Which of 12 crystals of space group P-6 reaches a bulk modulus of 221.3 GPa? A deviation of up to 5.0 GPa is accepted. The candidates are calculated one after the other, using PET-OMat-S in UPET 0.3.1.

The following table gives the mean nearest-neighbour distance of the candidates. These values come from earlier calculations.

| candidate | mean nearest-neighbour distance (Å) |
|---|---|
| Ni3Pd3Si2Ge | 2.3931 |
| Fe6As2P | 2.2951 |
| Pd3W3SiGe2 | 2.4904 |
| La3Mg3Ga2Tl | 3.0617 |
| Ni3Ir3Si2Ge | 2.3503 |
| Mn6AlBSb | 2.3034 |
| Hf3Ru3BiP2 | 2.5868 |
| HfTi5O6 | 2.0438 |
| TaNb2Cr3C6 | 1.9823 |
| Fe6AsP2 | 2.2666 |
| Ti3Co3SiGe2 | 2.4232 |
| AlPd6BBi | 2.4292 |

Earlier results for crystals of space group P-6 show a trend. Those with a larger mean nearest-neighbour distance mostly have a lower bulk modulus. This guides the choice of candidates. Pd3W3SiGe2 is calculated first. It gives 191.6 GPa. The last result is too low. A crystal with a smaller mean nearest-neighbour distance is next. This is Ni3Ir3Si2Ge, with a mean nearest-neighbour distance of 2.3503 Å. It gives 220.1 GPa. This crystal is the one sought. The search ends after two runs.